Screening crystals of space group P-43m for a target estimated Vickers hardness

This search goes through 13 crystals of space group P-43m to find one with an estimated Vickers hardness of 7.46 GPa within 0.60 GPa. The calculations use PET-MAD-S 1.6 in UPET, one crystal at a time. The table below gives the volume per atom of the candidates, as obtained in earlier calculations.

| candidate | volume per atom (Å³) |
|---|---|
| SiSn7 | 33.329 |
| In4PN3 | 17.776 |
| InB3P4 | 14.890 |
| Si7Sn | 21.803 |
| In4P3N | 22.785 |
| Ga4AsP3 | 20.847 |
| Si4GeC3 | 12.538 |
| InB3N4 | 8.049 |
| InB3Sb4 | 21.911 |
| Al4PN3 | 12.604 |
| Ga4Sb3P | 26.532 |
| Al4SbP3 | 22.590 |
| InB3As4 | 17.102 |

Among crystals of space group P-43m, a larger volume per atom has mostly gone together with a lower estimated Vickers hardness in earlier results. The search uses this as a guide.

The first candidate is InB3As4, and its estimated Vickers hardness comes out as 9.87 GPa. The result lies above the target. We therefore move to a larger volume per atom and calculate Si7Sn (21.803 Å³), which yields 7.09 GPa. The search is complete after two runs, with this crystal as the result.